# Tuning of Sc2GaInO6 (R3) toward a target mean nearest-neighbour distance by means of the biaxial strain in the (0001) plane

Runs at different values of the biaxial strain in the (0001) plane were performed with PBE in Quantum ESPRESSO in order to bring the mean nearest-neighbour distance of Sc2GaInO6 (R3) to 2.0485 Å, within 0.0008 Å. The set of settings for which runs are possible is limited to 0, +0.5, +1 and +1.5 %.

Starting at 0 %, the calculation yields 2.0378 Å. The last value was found to be too low. This points to the side of +1 %, because stretching a crystal usually moves its atoms apart, and a value of 2.0487 Å was obtained with that setting. The result therefore agrees with the target of 2.0485 Å within the tolerance, so no further runs were made. In total, two runs were required. An interpolation between the runs places the exact value of 2.0485 Å at about +0.982 %.